At which pressure does Ge3N4 (P31c) reach a mean nearest-neighbour distance of 1.801 Å, within 0.004 Å? We settle this with PET-MAD-S 1.6 calculations done in UPET 0.3.1. Only the settings 0, 4, 8 and 16 GPa are available for runs.

The search begins at 0 GPa, with a result of 1.831 Å.

Our current value was too high. Physics helps here: pressure usually brings the atoms closer together. That fixes the side of the next setting, 8 GPa, and the run there gave 1.809 Å.

We are closer but not there yet, so we continued in the same direction to 16 GPa. It gives 1.791 Å.

The target of 1.801 Å lies between the results for 8 GPa and 16 GPa, which are neighbouring settings, but neither result falls within the tolerance. The closest is 8 GPa, at 1.809 Å. A straight line between the two results reaches the target at about 11.6 GPa.